We want to know at which pressure the lattice parameter c of CdZnS2 (P-4m2) comes to 5.580 Å, allowing 0.005 Å either way. PBEsol calculations in the unnamed plane-wave code will tell us. The available runs cover 0, 1.5, 3 and 4.5 GPa, and no other settings.

The first run, at 0 GPa, gives 5.653 Å. So far the value is too high. Since pressure usually shortens the lattice parameters, the next run uses 1.5 GPa, which gives 5.621 Å. A linear estimate based on the last two runs points to about 3.4 GPa. We take the nearest available setting, 3 GPa, which gives 5.592 Å. The direction was right, the step too small. At 4.5 GPa, further along, the result is 5.566 Å. Between 3 GPa and 4.5 GPa there is no other setting to try, and the target of 5.580 Å falls between their results. Neither result is within the tolerance. We report 3 GPa as the closest, with 5.592 Å, and note that a straight line between the two results crosses 5.580 Å at about 3.7 GPa.